**Biaxial strain in the (0001) plane required for a target density of MoSeS (P-6m2)**

Target: a density of 6.116 g/cm³ for MoSeS (P-6m2), within 0.010 g/cm³, set by biaxial strain in the (0001) plane. Runs use PBE+D3(BJ) in GPAW. Runs can be performed at -0.75, 0, +0.75 and +1.5 % and at no other setting.

The first run, at 0 %, gives 6.223 g/cm³. The current value is too high. It is known that stretching a crystal usually lowers its density, so the search moves to +1.5 % and obtains 6.073 g/cm³.

By a straight line through the last two results, the target lies at about +1.07 %. Run at the nearest setting, +0.75 %: 6.147 g/cm³. Between the neighbouring settings +0.75 % and +1.5 %, the results pass the target 6.116 g/cm³ without either coming within the tolerance. Setting +0.75 % comes closest, with 6.147 g/cm³. By linear interpolation the target would be reached at about +1.06 %.